**Finding the right band gap among crystals of four elements**

We look for a crystal with a band gap of 1.04 eV, within 0.08 eV, among 10 crystals of four elements, calculating one candidate after another with PBE in VASP. For every candidate, the mean atomic mass is known in advance:

| candidate | structure | mean atomic mass (u) |
|---|---|---|
| Zn2CdTeSe2 | P3m1 | 88 |
| FeCoW2O8 | P2 | 51 |
| YSc6InN8 | C2/m | 37 |
| Zr3HfSi3Ge | Pm | 76 |
| ScGa2InO6 | P-3m1 | 40 |
| NaLiBi2F12 | R-3m | 42 |
| LiInPt2F8 | I422 | 55 |
| K2Na3Ag3Se4 | Cm | 66 |
| In3Cu3AgSn | Pmm2 | 95 |
| Al2GaAsP2 | Imm2 | 43 |

Looking at earlier results for crystals of four elements, a higher mean atomic mass generally comes with a smaller band gap. This trend, limited to crystals of four elements, shapes the search. We start with K2Na3Ag3Se4, which gives 0.95 eV. The result falls short, pointing to a crystal with a lower mean atomic mass. We take LiInPt2F8, at 55 u, and obtain 1.07 eV. This is the crystal being sought, so the search ends here.